Locating a target minimum direct gap among crystals of three elements

Among 12 crystals of three elements, the one with a minimum direct gap of 0.8 eV, within 0.2 eV, was sought. The minimum direct gap was calculated for one candidate at a time at the PBE level with ABINIT 10.8.3. The atomic positions and cell parameters had been optimized with r2SCAN before these calculations were performed. Values of the mean atomic mass, available for all candidates beforehand, are collected below.

| candidate | structure | mean atomic mass (u) |
|---|---|---|
| NaBiS2 | I4_1/amd | 74 |
| Zr3HfO8 | C2/m | 48 |
| Pb3SeS2 | I4/mmm | 127 |
| Si2GeO6 | C2/c | 25 |
| Mg2TeS | P4/mmm | 52 |
| Sr2ZrO4 | I4/mmm | 47 |
| Rb2SnCl6 | Fm-3m | 56 |
| LuBO3 | R-3c | 47 |
| CaHfO3 | cubic perovskite | 53 |
| CaTiO3 | cubic perovskite | 27 |
| TaRhO4 | I4_1md | 58 |
| ZrSiO4 | I4_1/amd | 31 |

For crystals of three elements, earlier results indicate that the minimum direct gap is mostly smaller when the mean atomic mass is higher. This relation was applied in selecting the candidates. For ZrSiO4, the first candidate, the minimum direct gap was calculated as 4.9 eV. Since the value exceeded the target, NaBiS2, with a higher mean atomic mass of 74 u, was calculated next, yielding 1.0 eV. This crystal matches the target of 0.8 eV within the tolerance and was accordingly taken as the result of the search.